At which biaxial strain in the (0001) plane does Co5Cu3 (P-6m2) reach a density of 8.590 g/cm³, within 0.030 g/cm³? We answer this with PBE calculations in GPAW. Any run has to use one of -2.4, -1.2, 0, +1.2 and +2.4 %.

We start at 0 % and obtain 8.877 g/cm³.

Next comes +1.2 %, chosen because stretching a crystal usually lowers its density and the value so far is too high. This run gives 8.733 g/cm³.

Linearly, the last two runs point to about +2.4 %. Running at +2.4 %, the nearest available, yields 8.595 g/cm³.

That is close enough to the target of 8.590 g/cm³, and the search stops here.